Using VASP 6.6.1 with r2SCAN, the workflow calculates the minimum direct gap of 11 crystals that contain tin one by one until it finds a value of 3.79 eV, within 0.10 eV.

Each candidate's formation energy has been calculated before, and the table below summarizes these results.

| candidate | formation energy (eV/atom) |
|---|---|
| ZnAg2SnS4 (I-4) | −0.5041 |
| ZrSnO4 (Pnc2) | −2.8085 |
| Cs2Sn2BrCl5 (I4/mmm) | −1.5942 |
| Ti2SiSnO8 (Imm2) | −2.7966 |
| Si2GeSnO8 (Imm2) | −2.2918 |
| Li2ZnSnS4 (I-4) | −1.0694 |
| Si3SnO8 (P3m1) | −2.5536 |
| ZrSi2Ge4SnO16 (Cm) | −2.2694 |
| Zn2SnTe2Se (Cm) | −0.4046 |
| KYSn2O6 (P4/mmm) | −2.3114 |
| SnBiPS6 (R3) | −0.1902 |

In earlier results for crystals that contain tin, crystals whose formation energy is higher mostly have a minimum direct gap that is smaller, which serves as a guide for the selection.

The first calculation, for Cs2Sn2BrCl5, yields 0.83 eV. Since the result lies below the target, a crystal with a lower formation energy is taken next: ZrSnO4, at −2.8085 eV/atom, which gives 3.79 eV. This crystal is therefore the one the search was looking for, and the search ends after two runs.